**Finding the biaxial strain in the (0001) plane that gives AlGa2As3 (P3m1) a chosen maximum zone-centre phonon frequency without LO shift**

What biaxial strain in the (0001) plane brings the maximum zone-centre phonon frequency without LO shift of AlGa2As3 (P3m1) to 323.18 cm⁻¹? We accept anything within 0.70 cm⁻¹ and find it with GFN1-xTB calculations in tblite. The list of possible settings is short: -1.5, 0, +1.5 and +3 %. Nothing outside that list can be run.

First we try +3 %. The result is 319.92 cm⁻¹. Since the first run sat at one end of the range and its value was already too low, there is only one direction left to go. So we move to 0 %, which gives 328.56 cm⁻¹.

From the last two runs, a linear estimate says about +1.9 %. We go to +1.5 %, as close as we can get, and the result is 322.73 cm⁻¹. That is within the tolerance of the target, so the search ends here.

Every run mentioned so far appears in the table below, earliest first.

```
strain (%),"max. phonon at Γ, no LO shift (cm⁻¹)"
3,319.92
0,328.56
1.5,322.73
```